This section searches for the share of Ti replaced by C that gives TiO2 (P6_222) a mean nearest-neighbour distance of 1.4140 Å, with a tolerance of 0.0100 Å. All runs use PBEsol, as implemented in GPAW 26.7.0. The available settings are limited to 0, 33.3, 66.7 and 100 %.

The search begins at 33.3 %, with a result of 1.5679 Å. The value is above the target. Since a single run gives no direction, a second run follows at 0 %, with 1.8102 Å. A straight line through the two latest runs meets the target at roughly 54 %. The next run is therefore at 66.7 %, the nearest available setting, giving 1.4198 Å. This run is within the tolerance, and the search concludes after three runs.